# A search over pressure for a target volume per atom in SiO2 (P3_121)

At which pressure does SiO2 (P3_121) reach a volume per atom of 11.5 Å³, within 0.2 Å³? We determine this by PBEsol calculations with VASP 6.6.1. Keep in mind that calculations are possible at 0, 5, 10 and 20 GPa and at no other settings.

The first run, at 0 GPa, gives 12.9 Å³.

Known from physics: pressure lowers the volume per atom. With the current value too high, the search moves to 5 GPa and obtains 11.5 Å³.

With this, the target of 11.5 Å³ is met within the tolerance, and the search stops.